We have 12 crystals of space group R-3m that contain oxygen and want the one whose elastic constant C33 is 260.26 GPa, give or take 10.00 GPa. Each candidate is calculated separately with MACE-MPA-0 in MACE. From earlier calculations we already know the formation energy of each candidate:

```json
[
  {"candidate": "Ti3NO3", "formation energy (eV/atom)": -2.5452},
  {"candidate": "Sc4CuAg3O8", "formation energy (eV/atom)": -2.4181},
  {"candidate": "Zn2Al3GaO8", "formation energy (eV/atom)": -2.5587},
  {"candidate": "LiRhO2", "formation energy (eV/atom)": -1.3325},
  {"candidate": "AlInCu2O4", "formation energy (eV/atom)": -1.6441},
  {"candidate": "Ga3InCd2O8", "formation energy (eV/atom)": -1.7351},
  {"candidate": "Na3AgO2", "formation energy (eV/atom)": -0.9465},
  {"candidate": "HgPb2B2O6", "formation energy (eV/atom)": -1.6586},
  {"candidate": "HfTaO4", "formation energy (eV/atom)": -3.1056},
  {"candidate": "ScAl3Cd2O8", "formation energy (eV/atom)": -2.6509},
  {"candidate": "LiBiO2", "formation energy (eV/atom)": -1.4666},
  {"candidate": "NaAg7O4", "formation energy (eV/atom)": -0.3330}
]
```

A rule of thumb from earlier work on crystals of space group R-3m that contain oxygen: where the formation energy is higher, the elastic constant C33 is mostly lower. This guides the choice here. Starting with Sc4CuAg3O8, the result is 293.46 GPa. We are above the target, so I chose Ga3InCd2O8, which has a higher formation energy (−1.7351 eV/atom). The calculation gives 262.27 GPa. So this crystal is the one, found after two runs.